For Ta2O5 (Cmmm), the aim is a lattice parameter c of 3.844 Å, within 0.002 Å, and the quantity to be varied is the share of O replaced by F. The calculations were carried out at the PBE level in SIESTA 5.4.2. Calculations are, however, available only at 0, 5, 10 and 20 %, so the answer must be drawn from these settings alone.

We begin at 5 %, which gives 3.876 Å.

The value exceeds the target. Since one run alone does not reveal the direction of change, a further calculation is performed at 20 %, yielding 3.845 Å. The target of 3.844 Å is thereby met to within the tolerance, and the search stops here.